We search for the share of C replaced by N that brings the distance to the site's neighbours of C (sheet) to 1.4067 Å. The tolerance is 0.0002 Å. All runs use PET-OMat-S in UPET. Calculations can be done for 0, 3.12, 5.56 and 12.5 % and for no other setting.

At 0 %, the first run yields 1.4248 Å. The first run sat at the edge of the available settings. Its value came out too high. All remaining candidates lie on one side, and 3.12 % is next. It yields 1.4076 Å. Not far enough yet. Continuing in the same direction to 5.56 % gives 1.4073 Å. The last two runs, joined by a straight line, hit the target near 10.4 %. The closest available setting is 12.5 %, which gives 1.4067 Å. This falls within the tolerance of the target value, 1.4067 Å. The search ends after four runs.

Here are the runs described above, listed in the order made.

```
share replaced (%)	mean distance to neighbours (Å)
0	1.4248
3.12	1.4076
5.56	1.4073
12.5	1.4067
```